Which of 10 crystals of space group P-43m has a formation energy of -1.8511 eV/atom, within 0.0800 eV/atom? Candidates are calculated one by one with rSCAN in GPAW.

Volume per atom of the candidates, from earlier calculations:

\begin{tabular}{lr}
\hline
candidate & volume per atom (Å³) \\
\hline
Si4Ge3C & 18.09 \\
Ge7C & 19.78 \\
NaLiZn3Te4 & 27.63 \\
Li7AgO4 & 9.42 \\
Cd4H5F3 & 11.82 \\
Si4GeC3 & 12.68 \\
KLi7O4 & 10.05 \\
Ge3C5 & 10.18 \\
NaLi7O4 & 8.95 \\
Na2Zn3Te4 & 30.04 \\
\hline
\end{tabular}

Among crystals of space group P-43m, earlier results link a larger volume per atom to a higher formation energy in most cases. The search uses this to pick the next candidate. Run 1, Na2Zn3Te4: -0.5730 eV/atom. This is too high, so a crystal with a smaller volume per atom comes next: Ge7C, whose volume per atom is 19.78 Å³. It gives 0.3082 eV/atom. The result for Ge7C moved away from the target, against the rule of thumb. Volume per atom is not all that counts. Result too high. Next candidate NaLi7O4, volume per atom 8.95 Å³, smaller than before. Result -1.8164 eV/atom. Target met. This crystal ends the search after three runs.